The task is to find the biaxial strain in the (0001) plane that gives InBP2 (R3m) a mean nearest-neighbour distance of 2.132 Å within 0.001 Å. Each run is a PBEsol calculation in VASP. Runs are restricted to the following settings: -1.2, 0, +1.2 and +2.4 %.

I started at 0 %, which gives 2.118 Å.

So far the value is too low. The next setting follows from the fact that stretching a crystal usually moves its atoms apart, which points to +1.2 %. Its result is 2.125 Å.

A straight line through the last two runs reaches the target at about +2.4 %. The nearest available setting is +2.4 %, which gives 2.133 Å.

With this result inside the tolerance, the search is complete after three runs.